### Tuning the mean nearest-neighbour distance of LaSmSb2Te2 (P4mm) by biaxial strain in the (100) plane

Target: mean nearest-neighbour distance of 3.132 Å for LaSmSb2Te2 (P4mm), within 0.001 Å. Setting to vary: biaxial strain in the (100) plane. Calculations with PBEsol in VASP 6.6.1. Settings are limited to -1.5, -0.75, 0, +0.75 and +1.5 %. Other values cannot be run.

At +0.75 % the value is 3.144 Å.
Value too high at this point. Stretching a crystal usually moves its atoms apart, so we try 0 % next. The run gives 3.140 Å.
From a straight line through the last two results: about -1.50 %. Nearest setting, -1.5 %, gives 3.132 Å.
This is within the tolerance of the target. The search ends.